The task is to find the biaxial strain in the (110) plane at which the mean nearest-neighbour distance of CdCu2SnTe4 (I-42m) reaches 2.616 Å, within 0.003 Å. Each run is an r2SCAN calculation in GPAW. Runs are available only at the following settings: -2.4, -1.2, 0, +1.2 and +2.4 %.

At −1.2 %, the first run yields 2.627 Å.

−2.4 % is chosen next because the value is too high and stretching a crystal usually moves its atoms apart. The calculation returns 2.614 Å.

This value is close enough to the target, and the search stops here.

Interpolation between the runs places the exact value of 2.616 Å at about −2.22 %.